Searching crystals of space group F-43m that contain oxygen for a target minimum direct gap

The search covers 15 crystals of space group F-43m that contain oxygen. The goal is a minimum direct gap of 1.14 eV, within 0.10 eV. Each candidate is calculated in turn with PBEsol in GPAW 26.7.0. The structures were not relaxed with the method used here. They were relaxed with PBE first. Known beforehand is the mean atomic mass of every candidate:

| candidate | mean atomic mass (u) |
|---|---|
| MgZnIn4O8 | 48.35 |
| GeCO4 | 24.77 |
| BaCaYBiO6 | 57.13 |
| RbIO4 | 46.06 |
| GeSnO4 | 42.56 |
| Al4CdSnO8 | 33.36 |
| SrCaHfTiO6 | 45.00 |
| BaCaYNbO6 | 45.52 |
| TiGeO4 | 30.75 |
| MgSc4ZnO8 | 28.39 |
| MgZnGa4O8 | 35.47 |
| ZrSiO4 | 30.55 |
| BaCaYAsO6 | 43.72 |
| BaNaZrBiO6 | 55.65 |
| ZnSO4 | 26.91 |

Earlier results for crystals of space group F-43m that contain oxygen show that a higher mean atomic mass mostly goes with a smaller minimum direct gap. This guides the choice among the candidates. The search starts with MgZnIn4O8, whose minimum direct gap is 1.40 eV. That is too high. The next candidate has a higher mean atomic mass. It is BaNaZrBiO6, at 55.65 u, and it gives 1.21 eV. This crystal meets the target of 1.14 eV. The search stops here.